**Picking a crystal by its minimum direct gap among crystals of space group R3**

We are looking among 12 crystals of space group R3 for one with a minimum direct gap of 1.7 eV, give or take 0.1 eV. Each candidate is calculated separately with PBE in SIESTA 5.4.2. The atoms sit where a prior PBEsol relaxation put them. We already have the mean atomic mass of each candidate, shown below.

```json
[
  {"candidate": "ScGaIn2O6", "mean atomic mass (u)": 44},
  {"candidate": "In3SbO6", "mean atomic mass (u)": 56},
  {"candidate": "Li16TaNbP8O", "mean atomic mass (u)": 24},
  {"candidate": "ZnCdGe2O6", "mean atomic mass (u)": 42},
  {"candidate": "Al3Ga3WO12", "mean atomic mass (u)": 35},
  {"candidate": "Y2GaInO6", "mean atomic mass (u)": 46},
  {"candidate": "Sc3Ga3WO12", "mean atomic mass (u)": 38},
  {"candidate": "NaLiNb2O6", "mean atomic mass (u)": 31},
  {"candidate": "LiTaNbAgO6", "mean atomic mass (u)": 48},
  {"candidate": "AlGaO3", "mean atomic mass (u)": 29},
  {"candidate": "Sc2AlGaO6", "mean atomic mass (u)": 28},
  {"candidate": "YIn3O6", "mean atomic mass (u)": 53}
]
```

We can use what is known for crystals of space group R3. In earlier results, those with a higher mean atomic mass mostly had a smaller minimum direct gap, so that is how we pick.

The first candidate is YIn3O6, and its minimum direct gap comes out as 2.1 eV.

Too high, which points to a higher mean atomic mass. In3SbO6, at 56 u, gives 1.7 eV.

The search stops with this crystal, since it is the one we were looking for.